For CdS (wurtzite), which share of Cd replaced by Hg gives a lattice parameter c of 6.7380 Å, to within 0.0010 Å? Calculations with Stillinger-Weber, run in LAMMPS, will tell us. Calculations are possible at 0, 25, 50, 75 and 100 %, but not at any setting in between.

Starting at 75 %, we obtain 6.7584 Å.

The result is above the target. To find which way to go, we make a second run at 100 %, which gives 6.7642 Å.

This was the wrong direction. A run at 50 %, on the other side, yields 6.7510 Å.

A straight line through the last two runs reaches the target at about 1 %. The nearest available setting is 0 %, which gives 6.7376 Å.

This result is close enough to the target, so no further runs are needed.

All of the runs mentioned in this section are set out in the table below, in order of when they were carried out.

```
share replaced (%)   c (Å)
75                  6.7584
100                 6.7642
50                  6.7510
0                   6.7376
```